We seek the strain along [0001] under uniaxial stress at which CuPt (R-3m) attains a Fermi velocity of 7.37 ×10⁵ m/s, within 0.03 ×10⁵ m/s, using LDA (VWN) calculations in FLEUR MaX-R8.1. The crystal structures had previously been relaxed with PBE. Calculations are, however, available only at -2, -1, 0, +1 and +2 %, so the answer must be drawn from these settings alone.

We begin at +2 %, which gives 7.49 ×10⁵ m/s. 0 % is taken next, because the first run, made at the outermost setting, returned a value that was too high and so left only one direction open. The value at 0 % is 7.26 ×10⁵ m/s.

A straight line through the last two runs reaches the target at about +1.0 %. The nearest available setting is +1 %, which gives 7.39 ×10⁵ m/s. This agrees with the target of 7.37 ×10⁵ m/s to within the tolerance, and the search ends after three runs.